For InCuSi2O6 (R3), the biaxial strain in the (0001) plane is adjusted until the minimum direct gap comes to 1.073 eV, within 0.006 eV. The minimum direct gap is calculated with HLE17 in VASP. The crystal structures were relaxed with HSE06 before these calculations. Runs are available only at -0.5, 0, +0.5 and +1 %.

Starting at 0 %, the calculation gives 1.155 eV.

This is too high. One run does not show which way to go, so a second run is made at +1 %. It gives 1.077 eV.

The target of 1.073 eV is reached within the tolerance. The search ends here after two runs.